**Selection by band gap within a set of crystals that contain gallium**

The aim was to find, among 9 crystals that contain gallium, a crystal whose band gap equals 0.39 eV to within 0.07 eV. Each candidate was calculated in turn using PBE+SOC in VASP 6.6.1. The structures were not relaxed in this step but had already been optimised with PBE. The following table gives the known mean atomic mass of each candidate.

```
candidate	structure	mean atomic mass (u)
Al2GaInS6	R3	43
ScAl2GaS6	R3	36
Ga2AsP	R3m	61
LuAl2GaS6	R3	49
Ga3BAs4	P-43m	65
YAl3Ga2N6	P3m1	33
Al3Ga2InN6	P3m1	35
GaPb	I-4m2	138
Ga3InAs4	P-43m	78
```

For crystals that contain gallium, previous calculations indicate that those with a higher mean atomic mass mostly have a smaller band gap, and the next candidate was chosen on this basis.

1. The initial candidate was ScAl2GaS6, whose band gap came out at 1.69 eV.
2. With the result above the target, the search moved to Ga3InAs4, whose mean atomic mass is higher at 78 u, and obtained 0.00 eV.
3. Fitting a straight line to the last two results suggests a mean atomic mass of roughly 68 u. Ga3BAs4, at 65 u, is the closest of the candidates left and gave 0.42 eV.

As the value lies within the tolerance, this is the crystal sought, found after three runs.